Finding a target band gap among crystals that contain tellurium

The task was to find a crystal with a band gap of 1.064 eV, within 0.060 eV, among 15 crystals that contain tellurium. Calculations used PBE in CP2K, one crystal after another.

We started from earlier results. The table gives the formation energy for each candidate.

| candidate | formation energy (eV/atom) |
|---|---|
| Zn8TeSeS6 (Cm) | −0.77 |
| HgCdTe2 (P3m1) | −0.30 |
| Sr2CuTeO2 (P4/mmm) | −1.73 |
| Mg3Te2S (I-4m2) | −0.97 |
| Cs2LaYZn2Te6 (C2/m) | −1.16 |
| Zn2SnTe3 (I4/mmm) | −0.18 |
| CdPb4Te2Se3 (Cm) | −0.47 |
| LiPTe2 (R3m) | −0.25 |
| MnCdTe2 (Pmn2_1) | −0.34 |
| Cd6Te3Se2S (C2) | −0.37 |
| Na4CaTe2Cl2 (I4/mmm) | −1.40 |
| ZnTe (NiAs type) | −0.17 |
| Cd2TeSe (R-3m) | −0.37 |
| Sr2TeO (R-3m) | −1.96 |
| Ge6Te3Se2S (C2) | −0.15 |

For crystals that contain tellurium, earlier data linked formation energy and band gap. A higher formation energy mostly came with a smaller band gap. That guided which candidate we tried.

First came MnCdTe2. Its band gap was 0.622 eV. Below the target. A crystal with a lower formation energy was needed. We took Zn8TeSeS6 (−0.77 eV/atom), which gave 0.745 eV. A linear estimate placed the target at a formation energy of about −1.89 eV/atom. Among the remaining crystals, Sr2TeO was closest at −1.96 eV/atom. It came out at 1.045 eV. This was the one. It met the target of 1.064 eV, and the search ended after three runs.